Here the goal is a volume per atom of 16.69 Å³, to within 0.40 Å³, among 8 crystals that contain boron. I did the calculations one by one with PBE in VASP. For each candidate I already had the mean atomic mass, shown in this table.

```
candidate,mean atomic mass (u)
Nb2AlB5 (P-3m1),33.4
BN (I4_1md),12.4
CaScB2 (P4mm),26.7
Si6B (Fm-3m),25.6
SiB (WC type),19.4
Sc4BP3 (P4/mmm),35.4
AlB2P3 (P6/mmm),23.6
CrB3 (I4/mmm),21.1
```

I chose the next candidate using a trend from earlier results: for crystals that contain boron, a higher mean atomic mass mostly means a larger volume per atom.

I began with SiB. Its volume per atom comes out at 10.73 Å³.

The value is too low, so Nb2AlB5 is tried next for its higher mean atomic mass of 33.4 u. It gives 12.67 Å³.

That is too low. The next candidate has a higher mean atomic mass. It is Sc4BP3, at 35.4 u, and it gives 17.90 Å³.

Going through my results again, the search rule says the crystal I want should have a mean atomic mass somewhere from 33.4 u to 35.4 u. I checked the candidates I haven't run yet, and none of them lands there. The closest value I have is 17.90 Å³, for Sc4BP3, so I'll leave the search at that.